**Candidates from crystals that contain tantalum with a target formation energy**

One candidate at a time, the formation energy of 9 crystals that contain tantalum is calculated with r2SCAN in the unnamed plane-wave code until one comes to -0.8840 eV/atom, within 0.0500 eV/atom. Known values of mean atomic mass for the candidates:

```
candidate    structure  mean atomic mass (u)
TaW3          P4_2/mmc                 183.1
TaW          CsCl type                 182.4
ZrTa2Nb2N5         R3m                  70.9
K2TaNbO6          I4mm                  44.8
TaPt5             C2/m                 192.7
Ta5VC6           P-3m1                  85.6
TaNbRu3W          P4mm                 126.8
TaAsP             C2/m                  95.6
Ta2Si3Ge3C2        R3m                  68.8
```

For crystals that contain tantalum, previous results link a higher mean atomic mass to a higher formation energy in most cases, which informs the next choice.

1. First calculated: ZrTa2Nb2N5, at -1.2247 eV/atom.
2. Too low. The next choice is TaAsP, whose mean atomic mass is higher at 95.6 u. It yields -0.6359 eV/atom.
3. A straight line through the last two results puts the target at a mean atomic mass of about 85.2 u. Of the remaining candidates, Ta5VC6 comes nearest, with 85.6 u. It gives -0.6992 eV/atom.

The search ended without a match. The wanted crystal should have a mean atomic mass between 70.9 u and 85.6 u. None of the untried candidates lies in this interval. Closest: Ta5VC6, with -0.6992 eV/atom.